## Finding the pressure that gives TaVO5 (Cmcm) the wanted density

The task is to find out at which pressure the density of TaVO5 (Cmcm) equals 5.10 g/cm³, within 0.02 g/cm³, using calculations with PET-OMAD-S in UPET. The available settings are 0, 2, 4 and 6 GPa, and runs can only be done at these values.

The calculation at 0 GPa comes first and gives 4.63 g/cm³. Our result is too low, so we need to move the setting. We know that pressure raises the density. That points us to 2 GPa, which gives 4.84 g/cm³. With a straight line through the two latest results, we expect the target near 4.5 GPa. The nearest setting we have is 4 GPa, and there we get 4.97 g/cm³. A linear estimate based on the last two runs points to about 6.0 GPa. At 6 GPa, the nearest available setting, the result is 5.09 g/cm³. That is close enough to the target of 5.10 g/cm³, so the search stops here after four runs.